### Screening films that contain oxygen for a target electron affinity

There are 10 films that contain oxygen to choose from. The aim is an electron affinity of 6.96 eV, within 0.10 eV. Candidates are calculated one after the other with PBE in SIESTA. Before these calculations, the structures were relaxed with another method. That method was r2SCAN. The band gap of every candidate is known from earlier calculations. It is shown below.

```
candidate        crystal structure    film  band gap (eV)
LaTaSiGeO8(100)              I-4m2  10.4 Å            2.5
Ba2TaBiO6(010)                C2/m  12.2 Å            2.7
ZrGeO4(100)                   Cmmm   9.8 Å            0.5
Ba2YNbO6(110)                Fm-3m   9.0 Å            2.4
ZrO2(001)                   P2_1/c  10.3 Å            3.5
ScAlO3(11-20)                  R3c  10.1 Å            3.9
GeO2(110)                   rutile   6.3 Å            1.9
Ca2PbO4(010)                  Pbam   9.7 Å            1.7
HfTiO4(001)                   C2/m  19.6 Å            3.2
MgSb2O6(100)              P4_2/mnm   4.7 Å            1.9
```

Within films that contain oxygen, crystals with a larger band gap mostly show a smaller electron affinity. This comes from earlier results. It guides which candidate we try. GeO2(110) is the first candidate. It gives an electron affinity of 5.94 eV. The value lies below the target. So the next candidate should have a smaller band gap. We take Ca2PbO4(010), whose band gap is 1.7 eV. The result is 3.14 eV. The value for Ca2PbO4(010) went away from the target. This contradicts the rule of thumb. The band gap is only part of the picture. The search goes on from here. Since the result is too low, the next candidate has a smaller band gap. It is ZrGeO4(100), whose band gap is 0.5 eV. The calculation gives 6.90 eV. The result lies within the tolerance. So this is the crystal sought.